**Selecting a crystal with a target elastic constant C33 from crystals that contain germanium**

Among 10 crystals that contain germanium, the aim was to find one with an elastic constant C33 of 53.1 GPa within 10.0 GPa. The elastic constant C33 was calculated for one candidate at a time with PET-OMAD-S in UPET.

Earlier calculations had given the volume per atom of every candidate. These values are collected in the following table.

| candidate | structure | volume per atom (Å³) |
|---|---|---|
| Ta4V6SiGe | P-3m1 | 14.422 |
| Si5Ge3C2 | I-4m2 | 16.080 |
| SiGe3 | P-4m2 | 21.961 |
| Mg2HfGeSe6 | R3 | 22.985 |
| PdMoGe | P4/nmm | 15.445 |
| Mg2GeSnP4 | I-4 | 23.361 |
| CaAgGe | P-62m | 20.686 |
| CaGe2 | CdI2 type | 22.470 |
| SrGe2 | CdI2 type | 24.668 |
| Ba5Ge3H | I4/mcm | 32.075 |

Among crystals that contain germanium, earlier results showed that the elastic constant C33 was mostly lower where the volume per atom was larger, and candidates were chosen accordingly.

The first candidate was Ta4V6SiGe, for which the elastic constant C33 came out as 327.5 GPa. As the last result was too high, the search moved to a larger volume per atom and took SrGe2 (24.668 Å³), giving 57.7 GPa. This crystal was therefore the one sought, and the search ended.